# Screening crystals that contain manganese for a set volume per atom

We search 11 crystals that contain manganese for a volume per atom of 11.066 Å³, allowing 0.500 Å³ either way. One candidate at a time, the volume per atom is calculated with PET-OMat-S in UPET 0.3.1.

The mean atomic mass of the candidates is already available and is listed here.

```
candidate           mean atomic mass (u)
Mn2AlAs (P2_1)                        53
MnCu2Sn (Cmcm)                        75
MnAl4HgSe8 (F-43m)                    71
Mn3Co3AsP2 (P-6)                      53
MgMnAs2 (R3m)                         57
Ti2MnBe (Heusler)                     40
MnHg3 (P4/mmm)                       164
MnZnO2 (C2/m)                         38
Rb2MnSe2 (Ibam)                       77
Mn3Fe4 (R-3m)                         55
Mn4SbAs3 (P-6m2)                      71
```

Earlier results for crystals that contain manganese show that those with a higher mean atomic mass mostly have a larger volume per atom as well. We use this to guide the choice among the candidates.

1. Our first calculation is for Mn3Co3AsP2, with a result of 11.844 Å³.
2. That is too high, so next we take a crystal with a lower mean atomic mass: Ti2MnBe, whose mean atomic mass is 40 u. It gives 13.022 Å³.
3. Ti2MnBe did not behave as the rule of thumb suggested: its result moved away from the target. So the mean atomic mass is not the whole story, and we keep searching. We are too high, which points to a crystal with a lower mean atomic mass. With 38 u, MnZnO2 fits, and it gives 10.839 Å³.

With that, this crystal meets the target of 11.066 Å³, and no further candidates need checking.